## Finding the biaxial strain in the (0001) plane at which HfTiS4 (P-3m1) reaches a target volume per atom

The aim of this numerical experiment is to find the biaxial strain in the (0001) plane at which the volume per atom of HfTiS4 (P-3m1) reaches 20.29 Å³, within 0.06 Å³, using optB88-vdW calculations in CP2K. Within the present set of calculations, the setting can take only the values -2, -1, 0, +1 and +2 %, and values in between are not accessible.

The first run, at 0 %, gives 20.89 Å³.
As the current result is too high and stretching a crystal usually gives it more volume, the search continues on the side this indicates, with -2 %. That run gives 20.25 Å³.
With 20.25 Å³ at -2 %, the target of 20.29 Å³ is met, and the search ends after two runs.
Interpolation between the results places the exact value of 20.29 Å³ at about -1.88 %.